## Finding the biaxial strain in the (0001) plane that gives Hf3Al3C5 (P6_3/mmc) a chosen volume per atom

Calculations with PET-OMAD-S in UPET seek the biaxial strain in the (0001) plane at which the volume per atom of Hf3Al3C5 (P6_3/mmc) equals 11.59 Å³, within 0.02 Å³. The possible settings are -1, -0.5, 0, +0.5 and +1 %. Values between them were not calculated.

A first calculation at 0 % yields 11.75 Å³. The last result was too high. In general, stretching a crystal usually gives it more volume. This led to -0.5 % as the next setting, with a result of 11.66 Å³. A straight line through the last two runs reaches the target at about -0.89 %. The nearest available setting is -1 %. It gives 11.58 Å³. The result lies within the tolerance. No further runs were needed.

A full list of the runs follows. The table keeps the order in which they were made.

```
strain (%)  volume per atom (Å³)
0                          11.75
-0.5                       11.66
-1                         11.58
```